The density of ZrHf3Te3Se5 (Pm) depends on the biaxial strain in the (001) plane. We seek the setting that gives 7.53 g/cm³, within 0.03 g/cm³, using calculations with r2SCAN+rVV10 in VASP 6.6.1. Only the settings -4.5, -3, -1.5 and 0 % may be used for runs. Intermediate values are not accessible.

Starting at 0 %, we obtain 7.04 g/cm³. Because stretching a crystal usually lowers its density, a result that is too low tells us on which side of the current setting to look. The next run uses -3 % and yields 7.38 g/cm³.

A straight line through the last two runs reaches the target at about -4.3 %. The nearest available setting is -4.5 %, which gives 7.55 g/cm³. This value is close enough to 7.53 g/cm³, and the search is complete after three runs.